For SiC (zinc blende), the pressure was sought at which the volume per atom equalled 10.17 Å³ to within 0.02 Å³. The volume per atom was calculated with PBEsol using VASP 6.6.1. Runs were possible only at the following settings: 0, 2, 4 and 8 GPa.

The first run, at 0 GPa, gave 10.35 Å³.

The current value was too high, and because pressure lowers the volume per atom, the search turned to the side this implied. At 2 GPa the result was 10.26 Å³.

The last two results, joined by a straight line, pointed to roughly 4.0 GPa. Since 4 GPa was the nearest available setting, the run was made there, giving 10.17 Å³.

This value satisfied the tolerance set for the target, and the search finished after three runs in total.